Goal: find the strain along [111] under uniaxial stress at which CaO (rock salt) has a uniaxial stress of 2.765 GPa (±0.300 GPa). All runs used PBE in GPAW. Runs are only available at -1.6, -0.8, +0.8 and +1.6 %.

At +0.8 % the result is 1.473 GPa.
Since more stretching needs more tensile stress and the value so far is too low, +1.6 % is the next setting to try. It gives 2.961 GPa.
Close enough to 2.765 GPa, so that ends the search after two runs.